**Which share of Hf replaced by Si gives HfO2 (rutile) the wanted lattice parameter c**

At which share of Hf replaced by Si does HfO2 (rutile) have a lattice parameter c of 3.1075 Å, within 0.0300 Å? The calculations below, done with PBEsol in the unnamed code, answer this. The setup allows runs at 0, 25, 50, 75 and 100 % and at no other settings.

At 100 %, the first run gives 2.6783 Å. With the first run at the limit of the range giving a value that was too low, every remaining setting lies on one side of it. Next in line was 50 %, which gave 2.9905 Å. From a straight line through the last two points, the target falls at about 31 %. At 25 %, the nearest setting, the result is 3.0926 Å. That is close enough to 3.1075 Å, so no further runs are needed.